Determination of the share of S replaced by Se that sets the band gap of CdS (zinc blende)

For CdS (zinc blende), the share of S replaced by Se is varied until the band gap equals 2.109 eV within 0.030 eV. Each run uses PBE0@PBE in GPAW 26.7.0. All calculations start from structures relaxed earlier with r2SCAN. The available settings are restricted to 0, 25, 50, 75 and 100 %.

The first run, at 0 %, gives 2.744 eV.

The first run used the outermost setting and gave a value that is too high. Only settings on one side remain, so the next run uses 50 %. It gives 2.353 eV.

A straight line through the two latest results gives about 81 %. The nearest setting that can be used is 75 %. It gives 2.222 eV.

The last two runs define a straight line that meets the target at about 97 %. At 100 %, the nearest setting available, the result is 2.095 eV.

This meets the target of 2.109 eV within the tolerance, and the search is complete after four runs.